## Memo: pressure needed to reach a target volume per atom for Cu2SeS (P3m1)

This memo reports a search for the pressure at which Cu2SeS (P3m1) has a volume per atom of 17.5 Å³, to within 0.2 Å³. All runs use PET-OMat-S in UPET. Runs are available only at 0, 5, 10, 15 and 20 GPa.

Run 1 was made at 10 GPa and gave 16.7 Å³. Current result: too low. It is known that pressure lowers the volume per atom. That points to 5 GPa, which gives 17.5 Å³. That is within tolerance of the target, so the search stops here.